The question was at which biaxial strain in the (0001) plane AlGaSbP (R3m) would have a minimum direct gap of 1.32 eV, to within 0.01 eV. Calculations with B3LYP in VASP were used to answer it. The atomic positions and cell shapes came from an earlier relaxation with PBE. For this question, the available settings were -1, 0, +1 and +2 %, and each run used one of these values.

The first setting tried was 0 %, and the result was 1.38 eV. The value was above the target. Since one run could not show the direction, a second run was made at -1 %, which gave 1.43 eV. A linear estimate based on the last two runs gave about +1.2 %. The run at the nearest available setting, +1 %, gave 1.32 eV. Since this lay within the tolerance, no further runs were needed, and three runs had been made in total.